Which biaxial strain in the (100) plane brings Nb3AlPtMo3 (Pmm2) to the desired density

Using PBEsol in VASP 6.6.1, I searched for the biaxial strain in the (100) plane at which the density of Nb3AlPtMo3 (Pmm2) equals 10.48 g/cm³, within a tolerance of 0.02 g/cm³. Please keep in mind that the runs are restricted to -2.25, -1.5, -0.75 and 0 %.

The calculation at 0 %, the first of the series, gave 10.27 g/cm³. It is known that stretching a crystal usually lowers its density. As the value was too low, the next run used −0.75 %, and the result was 10.38 g/cm³. The last two runs, joined by a straight line, suggest about −1.43 %. At −1.5 %, the nearest setting available, the result was 10.49 g/cm³. As this is within the tolerance, no further runs were needed. The search took three runs in total.